The task is to find which of 15 crystals that contain chromium has a maximum zone-centre phonon frequency without LO shift of 641.9 cm⁻¹, within 20.0 cm⁻¹. We calculate the maximum zone-centre phonon frequency without LO shift for one candidate at a time with PET-OMat-S in UPET. From earlier calculations we already know the bulk modulus of every candidate. The values are collected here:

```
candidate           bulk modulus (GPa)
Cr2Te3 (R-3)                        34
Cr3FeAs4 (P2/m)                     98
Cr5Ni (Cmmm)                       164
Cr2CoPd (P4/mmm)                   185
TiCrPb2O6 (P4/mmm)                 156
CrCoO3 (R32)                       202
CrGeTe2 (P-3m1)                     53
CrFeB4 (P-6m2)                     262
Cr2Fe2Ni (Fmm2)                    176
HfCr2N3 (I4/mmm)                   200
Ti4CrFe2Ni (R3m)                   168
NbCrWSi6 (I4mm)                    188
CrCo3Si4 (R3)                      192
NbCr2MoN2 (P4mm)                   291
CrRu6Mo (Pmm2)                     273
```

Earlier results for crystals that contain chromium show that those with a higher bulk modulus mostly have a higher maximum zone-centre phonon frequency without LO shift. We use this to guide the choice. The first candidate is Cr3FeAs4, and its maximum zone-centre phonon frequency without LO shift comes out as 283.7 cm⁻¹. Since the result is too low, the next candidate should have a higher bulk modulus. We take CrFeB4 (262 GPa) and get 761.2 cm⁻¹. A straight line through the last two results puts the target at a bulk modulus of about 221 GPa. Among the remaining candidates, CrCoO3 comes nearest (202 GPa), and it gives 645.0 cm⁻¹. This is the crystal we were looking for, so the search stops here.